The question addressed here is at which biaxial strain in the (010) plane the strain normal to the plane of SrCu2N2 (P2/m) reaches 1.03 %, within 0.10 %. It is answered by SevenNet-0 calculations in SevenNet 0.13.0. Only the settings -1.5, -0.75, +0.75 and +1.5 % are accessible to the calculations.

Starting at -0.75 %, the calculation returns 0.48 %.

The current value is too low. It is known that a crystal that is stretched in a plane usually gets thinner across it. The search therefore moves to -1.5 %, which yields 1.00 %. This value meets the target of 1.03 % within the tolerance, and no further run is needed.